For Ba2ZrSnO6 (Fm-3m), the band gap depends on biaxial strain in the (001) plane. The aim is a value of 3.29 eV, within 0.02 eV. The calculations are done with RPBE in SIESTA. Before these calculations, the structures were relaxed. The method for that step was PBE. The settings at which a calculation may be performed are restricted to -1, 0, +1 and +2 %.

A first calculation at 0 % gives 3.61 eV.

The value is above the target. The direction is not yet known. A second run at +1 % gives 3.44 eV.

A linear estimate from the last two runs points to about +1.9 %. The run at +2 % is the nearest possible. Its value is 3.28 eV.

The value is close enough to the target. No further runs are needed.